**Finding the biaxial strain in the (100) plane that gives Al2In4SbAs5 (Cm) a prescribed band gap**

The question to be answered is at which biaxial strain in the (100) plane the band gap of Al2In4SbAs5 (Cm) reaches 0.546 eV, within 0.010 eV. It is answered by calculations with r2SCAN in GPAW. Calculations can be carried out at the following settings only: -2, -1, 0, +1 and +2 %.

First, the calculation is carried out at +2 %. The result is 0.407 eV.

The first run was made at the extreme setting, and the value obtained is too low. Only settings on one side remain, so +1 % is taken next. It gives 0.549 eV.

Since this lies within the tolerance, no further run is needed.